### Which of the films that contain silicon has the wanted ionisation energy

Goal: find among 11 films that contain silicon one with an ionisation energy of 5.0 eV within 0.1 eV. Candidates are calculated one after another using PBEsol in GPAW. Relaxation of the structures preceded these runs and used r2SCAN.

Table of band gaps, one per candidate, from earlier calculations:

\begin{tabular}{lrrr}
\hline
candidate & crystal structure & film & band gap (eV) \\
\hline
MgSiO3(001) & C2/c & 9.8 Å & 3.013 \\
Si2Sn(100) & I-4m2 & 8.2 Å, H-capped & 0.817 \\
TiSiO4(010) & Cmmm & 12.6 Å & 0.968 \\
AlSiP3(001) & Pnma & 12.1 Å & 0.428 \\
HfSiC2(11-20) & R3m & 9.8 Å & 0.769 \\
SiGeO4(001) & P2/c & 4.7 Å & 3.943 \\
LiSi2N3(110) & Cmc2\_1 & 13.8 Å & 3.655 \\
Rb2SiF6(110) & Fm-3m & 12.2 Å & 6.660 \\
BeSiAs2(110) & I-42d & 7.5 Å & 0.558 \\
SiC(10-10) & wurtzite & 8.0 Å, H-capped & 2.984 \\
SiGe(010) & Ama2 & 11.1 Å, H-capped & 1.007 \\
\hline
\end{tabular}

Guide for this search: among films that contain silicon, those with a larger band gap mostly have a higher ionisation energy. This comes from earlier results. First: TiSiO4(010). Result: 7.6 eV. That is too high. Next comes a crystal with a smaller band gap: AlSiP3(001), at 0.428 eV. It gives 5.0 eV. This crystal fits. The search is complete after two runs.